Search among crystals that contain mercury for a given band gap

Task: find, among 8 crystals that contain mercury, a crystal whose band gap is 0.871 eV (tolerance 0.040 eV). Method: PBE+D3, program: VASP 6.6.1, one candidate per run. The structures used here are those relaxed with PBE.

For each candidate, the mean atomic mass is already available:

```
candidate	structure	mean atomic mass (u)
Hg2SnF6	P-31m	70.4
SrHgPBr	Pmm2	99.8
AgHgAsS3	Cc	79.9
Cd3HgTe4	Pm	131.0
Hg4PbS5	Imm2	117.0
MgHg4Te4Se	I-4	141.6
HgPbO2	Pmma	109.9
Cd6HgTe7	R3m	126.3
```

The choice is guided by earlier results for crystals that contain mercury: in these, a higher mean atomic mass mostly comes with a smaller band gap.

1. AgHgAsS3 is calculated first and gives 1.183 eV.
2. Too high. Next is a crystal with a higher mean atomic mass, namely SrHgPBr (99.8 u), which gives 0.881 eV.

The result is within the tolerance, so this is the crystal that was looked for.